Finding the biaxial strain in the (010) plane that gives Al3Ga2InP6 (Pm) the wanted minimum direct gap

Here's the question: at which biaxial strain in the (010) plane does the minimum direct gap of Al3Ga2InP6 (Pm) reach 1.333 eV, to within 0.005 eV? We answer it with PBEsol+D3 calculations in GPAW. These calculations start from structures relaxed earlier with another method, namely PBEsol. Here the choice is fixed in advance: a run is possible at 0, +0.5, +1 and +1.5 % and at no other setting.

First we try 0 %, which gives 1.398 eV. Look at where we started: an end of the range, and the value was already too high. Only one direction is left, so we go to +1 %, which gives 1.335 eV. Close enough to 1.333 eV, and the search ends after two runs.